Screening of crystals that contain scandium for a given bulk modulus

Among 11 crystals that contain scandium, a crystal with a bulk modulus of 167.7 GPa, within 3.0 GPa, is sought. Candidates are calculated one after another with PET-MAD-S 1.6+D3(BJ), using UPET.

Earlier calculations provide the mean nearest-neighbour distance for every candidate. These values are given in the following table.

| candidate | mean nearest-neighbour distance (Å) |
|---|---|
| ScInN2 (I4_1/amd) | 2.24 |
| Sc2AlN3 (P-3m1) | 2.14 |
| YSc2InN4 (Cmme) | 2.27 |
| YScN2 (Cm) | 2.29 |
| Sc4AlGaN6 (Pmmn) | 2.13 |
| ScAl3B2N6 (P1) | 1.70 |
| YScInN3 (I4mm) | 2.25 |
| ScAl2InN4 (R3m) | 2.13 |
| Y3Sc2InN6 (Pm) | 2.30 |
| YSc2InN4 (R-3m) | 2.29 |
| ScSbI6 (R3) | 2.91 |

Earlier results for crystals that contain scandium show that those with a larger mean nearest-neighbour distance mostly have a lower bulk modulus. This guides the choice of candidates. The search starts with YSc2InN4 (Cmme), for which the calculation gives 184.8 GPa. Because the result lies above the target, the choice falls on a crystal with a larger mean nearest-neighbour distance, namely Y3Sc2InN6 (2.30 Å). The calculated value is 168.0 GPa. This lies within the tolerance, and the crystal is accordingly the one being looked for.